Biaxial strain in the (001) plane needed for a chosen density in PdRuGe2 (P2_1)

Question: at which biaxial strain in the (001) plane does the density of PdRuGe2 (P2_1) reach 9.749 g/cm³, within 0.009 g/cm³? We answer this with PBE calculations in VASP. Runs can be done at -2.4, -1.2, 0, +1.2 and +2.4 % and nowhere else. Any answer has to come from one of these settings.

Run 1 is at 0 % and gives 9.697 g/cm³.
The search stands at a value that is too low. It is known that stretching a crystal usually lowers its density. Following that, the next setting is -1.2 %. It gives 9.731 g/cm³.
Not far enough yet. Continuing in the same direction, we try -2.4 %. This gives 9.754 g/cm³.
That is close enough to 9.749 g/cm³. We stop after three runs.
An interpolation between runs places the exact value of 9.749 g/cm³ at about -2.14 %.

The runs above are summed up in the next table. Rows follow the order of the runs.

| strain (%) | density (g/cm³) |
|---|---|
| 0 | 9.697 |
| -1.2 | 9.731 |
| -2.4 | 9.754 |